Setting the band gap of MgCu2F12 (P-4m2) by adjustment of pressure

Calculations with r2SCAN+D3(BJ) in VASP are used to find the pressure that brings the band gap of MgCu2F12 (P-4m2) to 0.418 eV within 0.005 eV. Calculations are available only at the following settings: 0, 0.5, 1 and 2 GPa.

A first calculation at 0 GPa yields 0.476 eV. With the first run at the limit of the range giving too high a value, the remaining settings all lie on one side of it. Of these, 1 GPa is taken next. The result is 0.418 eV. This satisfies the tolerance, and the search is concluded.